Which of 10 crystals that contain calcium has a mean nearest-neighbour distance of 2.8140 Å, within 0.0300 Å? We calculate the mean nearest-neighbour distance with PBE+D4 in CP2K, one candidate at a time.

For each candidate we already know the mean atomic mass. The table lists it.

```
candidate                  mean atomic mass (u)
CaAgO2 (Cmme)                              45.0
Cs2CaH2Cl2 (P4/mmm)                        54.1
CaCdI4 (P2/m)                             110.0
CaO2 (I4/mmm)                              24.0
CaCdCl4 (P2/m)                             49.0
Ca3SbN (Pm-3m)                             51.2
CsCaF3 (cubic perovskite)                  46.0
CaCdBr4 (P2/m)                             78.7
CaF2 (fluorite)                            26.0
CaCuO2 (P4/mmm)                            33.9
```

To choose, we use what earlier results show for crystals that contain calcium. Those with a higher mean atomic mass mostly have a larger mean nearest-neighbour distance as well. The first candidate is CsCaF3. Its mean nearest-neighbour distance comes out as 2.4803 Å. We are below the target. So we look for a higher mean atomic mass. CaCdBr4, at 78.7 u, gives 2.8271 Å. It meets the target within the tolerance. We have found our crystal.